### Search over pressure for the target change in volume per atom of LiNb2AlO6 (Pmm2)

For LiNb2AlO6 (Pmm2), we vary the pressure and calculate the change in volume per atom with PBEsol in VASP 6.6.1 until it meets -3.441 %, within 0.200 %. Our setup supports runs at 2, 4, 6 and 8 GPa only.

The search begins at 8 GPa, with a result of -6.631 %. Because the first run already sits at an extreme setting and its value is too low, the search can only move in one direction. The next run takes 4 GPa and yields -3.565 %. With the result inside the tolerance around the target of -3.441 %, the search finishes after two runs.